Dependence of the strain normal to the plane of Co5Pd3 (Pm) on biaxial strain in the (100) plane

Calculations with PBEsol, carried out in VASP 6.6.1, are used to find the biaxial strain in the (100) plane that brings the strain normal to the plane of Co5Pd3 (Pm) to -0.88 %, within 0.08 %. Of all possible settings, only -1, -0.5, +0.5 and +1 % are covered by calculations.

Starting at -0.5 % yields 0.43 %. At this point the value is too high. From physics, a crystal that is stretched in a plane usually gets thinner across it, so +0.5 % comes next, with a result of -0.42 %.

Drawing a straight line through the two latest results puts the target near +1.04 %. At +1 %, the nearest setting, the result is -0.83 %. The search is complete after three runs, since the result lies within the tolerance.

All runs are collected in the following table, in the order carried out.

```
strain (%)  normal strain (%)
-0.5                     0.43
0.5                     -0.42
1                       -0.83
```